**Adjusting biaxial strain in the (001) plane to reach a chosen minimum direct gap in Al3Ga3In2N8 (Pm)**

The task was to determine at which biaxial strain in the (001) plane Al3Ga3In2N8 (Pm) has a minimum direct gap of 0.95 eV to within 0.01 eV. I answered it with PBEsol runs in VASP. I can only run calculations at the following settings: -3, -2, -1 and 0 %.

The first run, at 0 %, gave 1.06 eV.

Because the first result was too high at the extreme setting, only one side of the range is left to search. I took -2 % next and obtained 0.95 eV. The result lies within the tolerance of the target, so no further runs are needed.